Setting the strain normal to the plane of Hf3NbO8 (Pm-3m) by biaxial strain in the (001) plane

The aim here is to find the biaxial strain in the (001) plane at which Hf3NbO8 (Pm-3m) has a strain normal to the plane of 1.4 %, give or take 0.1 %. Each run uses PET-OMat-S in UPET. Runs can be done only at -3, -1.5, +1.5 and +3 %, and at no other settings.

The search opens with a run at -1.5 %. The result is 0.6 %.

-3 % comes next, because the value is too low and a crystal that is stretched in a plane usually gets thinner across it. This run gives 1.4 %. This result is within tolerance, and the search is done.